**How pressure controls the lattice parameter c of HfBrN (Pmmn)**

Goal of this search: a lattice parameter c of 8.268 Å for HfBrN (Pmmn), with a tolerance of 0.040 Å. The setting varied is pressure. Calculations use PBE+D3(BJ) in VASP. Each run must use one of the listed settings. These are 0, 2, 4, 6 and 8 GPa.

At 0 GPa, the first run gives 8.624 Å.

We know that pressure usually shortens the lattice parameters. The current value is too high. This points to 2 GPa as the next setting. The result is 8.254 Å.

The result matches 8.268 Å within the tolerance. We stop here.

Between the runs, an interpolation puts exactly 8.268 Å at about 1.92 GPa.